The aim is to find the share of Li replaced by Cs at which LiF (rock salt) has a longitudinal speed of sound of 3.2 km/s, within 0.1 km/s. Each run is a PBEsol calculation in Quantum ESPRESSO 7.5. The search is limited to the settings 0, 25, 75 and 100 %, since runs are possible there and nowhere else.

Starting at 0 %, the calculation gives 7.3 km/s.

An end setting was tried first, and the value it gave lies above the target. The remaining candidates are therefore all on one side. 75 % is next and yields 3.2 km/s. This is within the tolerance, and the search ends after two runs.